**Searching crystals that contain lead for a target density**

Candidates: 10 crystals that contain lead. Wanted: a density of 9.54 g/cm³, tolerance 0.20 g/cm³. The density is computed candidate by candidate with r2SCAN+SOC in the unnamed plane-wave code.

Known mean atomic mass of each candidate:

| candidate | structure | mean atomic mass (u) |
|---|---|---|
| In3Ru2Pb | Pmna | 125.6 |
| RuPb2 | P4/mmm | 171.8 |
| PbTe | rock salt | 167.4 |
| Li7Pb2 | Cmmm | 51.4 |
| Li2HgPbTe4 | I-42m | 116.5 |
| InRuPb | Imma | 141.0 |
| CaLiPb | P-6m2 | 84.7 |
| CdPb2Te2Se | P-3m1 | 143.5 |
| PbSe | rock salt | 143.1 |
| BaHf2PbO6 | P4/mmm | 79.8 |

Guide for this search: among crystals that contain lead, those with a higher mean atomic mass mostly have a higher density. This comes from earlier results. First: RuPb2. Result: 11.85 g/cm³. Too high. So the next pick has a lower mean atomic mass. In3Ru2Pb, with 125.6 u, gives 9.66 g/cm³. This crystal fits. The search is complete after two runs.